# Matching a set maximum atomic spin moment across crystals that contain cadmium

The question is which of 8 crystals that contain cadmium has a maximum atomic spin moment of 3.5 μB, within 0.1 μB. The maximum atomic spin moment is calculated for one candidate at a time with PBEsol in VASP.

The following table shows the volume per atom for each candidate. The values come from earlier calculations.

```
candidate	structure	volume per atom (Å³)
MnCdTe2	Pmn2_1	32.25
CrCdTe2	Cm	31.19
MgCdCu2O4	R3m	12.41
CdFe2Ru	Heusler	13.91
GdCd2	cubic Laves	23.47
MnCdTeSe	R3m	29.00
Mg2ZnCd2CuO6	Cm	13.07
Mn2CdSiO6	P-3m1	10.86
```

Among crystals that contain cadmium, a larger volume per atom mostly goes with a larger maximum atomic spin moment. This rule comes from earlier results. It is used to pick the next candidate.

1. For MnCdTe2, the first candidate, the maximum atomic spin moment is 4.3 μB.
2. This is above the target. The next candidate should have a smaller volume per atom. The choice is MnCdTeSe (29.00 Å³), which gives 4.3 μB.
3. The target is lower. Hence GdCd2 is tried, whose volume per atom is smaller at 23.47 Å³. Its value is 6.9 μB.
4. The step to GdCd2 went the wrong way. The rule of thumb does not always hold. The volume per atom is one factor among others. With the value too high, Mn2CdSiO6 follows, having a smaller volume per atom of 10.86 Å³. It gives 3.5 μB.

This crystal is the one that was looked for.